The aim was to find the biaxial strain in the (10-10) plane that brings the mean nearest-neighbour distance of ZnHg4S5 (R3m) to 2.4881 Å, within 0.0007 Å. The calculations used PBE+D3 in SIESTA 5.4.2. Only the settings -2.4, -1.6, -0.8 and 0 % can be computed.

At 0 %, the first calculation gave 2.4925 Å. So far the result is too high. It is known that stretching a crystal usually moves its atoms apart. The search therefore moves to -1.6 %. There the value is 2.4845 Å.

From the last two runs, a linear estimate puts the target at about -0.88 %. The run at the nearest setting, -0.8 %, yielded 2.4885 Å. This lies within the tolerance of the target value. No further runs are needed.